Goal: find the biaxial strain in its plane at which Mo2SeS3 (single layer) has a minimum direct gap of 1.55 eV, give or take 0.01 eV. Method: PBE in GPAW 26.7.0. Calculations were possible at 0, +0.5, +1 and +2 %, and at no other settings.

Starting at 0 % gives 1.59 eV. First run: an extreme setting, and the value is too high. There is nothing further out in that direction, so the search moves the other way. +0.5 % gives 1.55 eV. Good enough. The search ends here, after two runs in total.